Task: find, among 12 crystals of space group Cm, a crystal whose band gap is 2.0 eV (tolerance 0.1 eV). Method: LAK, program: VASP 6.6.1, one candidate per run. The geometries come from an earlier relaxation with LDA.

Known in advance for every candidate: the mean atomic mass.

```
candidate	mean atomic mass (u)
YAlGaN3	38
AlGa2InP4	51
CrPdSeO	63
Cs2Hg2Sb2Se3S3	104
GaInS3	56
Si5Sn3	62
AlGa2InAs4	73
Bi3SbTe5Se	147
PbGeO3	66
Sc2AlGaO6	28
GaInSe3	84
AlGaIn2O6	42
```

Among crystals of space group Cm, a higher mean atomic mass has mostly gone with a smaller band gap in earlier results. The search uses this as a guide.

First candidate: PbGeO3, with 0.4 eV. To raise the result, Sc2AlGaO6 is taken next, with a lower mean atomic mass of 28 u. It gives 4.9 eV. Linear estimate: mean atomic mass about 52 u. Nearest remaining candidate: AlGa2InP4, 51 u. Result: 2.0 eV. This is the crystal that was looked for. The search took three runs.